Calculations with PBEsol in SIESTA serve to find the strain along [001] under uniaxial stress that brings the volume per atom of AlInP2 (P-4m2) to 23.076 Å³, to within 0.010 Å³. Calculations are available only at 0, +1, +2 and +3 %, so the answer must be chosen from these settings.

In the first run, at +1 %, the value obtained is 23.105 Å³. Because stretching a crystal usually gives it more volume, a value that is too high calls for a move to 0 %. That setting gives 23.037 Å³. Neither 0 % nor +1 % reaches 23.076 Å³ within the tolerance, although their results enclose it and the two settings are neighbours. The better of them is +1 %, giving 23.105 Å³. A straight line between their results meets the target at about +0.6 %.